### Adjusting biaxial strain in the (100) plane in Mg2Cu2SiGeO8 (Imm2) until the volume per atom matches the target

Using MACE-MPA-0 in MACE, I vary the biaxial strain in the (100) plane until the volume per atom of Mg2Cu2SiGeO8 (Imm2) is 10.395 Å³ to within 0.020 Å³. My runs have to be done at one of 0, +1.2, +2.4 and +3.6 %.

I started at 0 % and got 10.252 Å³. Result is too low. From physics, stretching a crystal usually gives it more volume. Next I ran +2.4 %, and it gave 10.558 Å³. A straight line through the last two runs reaches the target at about +1.1 %. The nearest setting available is +1.2 %, which gives 10.402 Å³. This one is within tolerance: 10.402 Å³ at +1.2 %, after three runs.